## Ba2TiSnO6 (P4/mmm): band gap against strain along [100] under uniaxial stress

We look for the strain along [100] under uniaxial stress that brings the band gap of Ba2TiSnO6 (P4/mmm) to 1.280 eV. A deviation of 0.006 eV is allowed. The method is PBE, in SIESTA 5.4.2. The choice of setting is limited to 0, +1, +2 and +3 %.

The calculation at 0 % comes first. It gives 1.344 eV. The first run sat at an end of the range. Its value was too high. So only the settings on one side are left. We try +1 % next and get 1.310 eV. The last two runs give a straight line. It reaches the target at about +1.9 %. We run at +2 %, the nearest setting, and get 1.277 eV. The value lies within the tolerance, so we stop.